Search over share of Zr replaced by Ti for a target density of states near the Fermi level of YZr2Hf (Pmm2)

To find the share of Zr replaced by Ti giving YZr2Hf (Pmm2) a density of states near the Fermi level of 1.10 states/eV per atom (tolerance 0.01 states/eV per atom), a series of PW91 calculations was run in VASP. The calculations were performed on structures previously relaxed with PBE. Calculations are available only at the following settings: 0, 25, 50, 75 and 100 %.

The search starts at 75 %, with a result of 1.31 states/eV per atom. The value lies above the target. To fix the direction, a further run at 50 % is made. It gives 1.25 states/eV per atom. Direction correct, step insufficient. The next run at 25 % gives 1.18 states/eV per atom. Continuing in the same direction, a run at 0 % gives 1.10 states/eV per atom. This meets the target: at 0 % the value is 1.10 states/eV per atom, after four runs in total.